The goal here is to find the pressure at which Ge (diamond) has a density of 5.55 g/cm³, within 0.03 g/cm³. We answer this with PET-MAD-S 1.6, using UPET. The runs can only be made at the following settings: 0, 2, 4 and 8 GPa.

We start at 0 GPa. This gives 5.24 g/cm³.

We know that pressure raises the density. With the current value too low, this points to 2 GPa as the next setting, which gives 5.41 g/cm³.

A straight line through the last two runs reaches the target at about 3.6 GPa. The nearest available setting is 4 GPa, which gives 5.55 g/cm³.

That is close enough to 5.55 g/cm³, and no further runs are needed.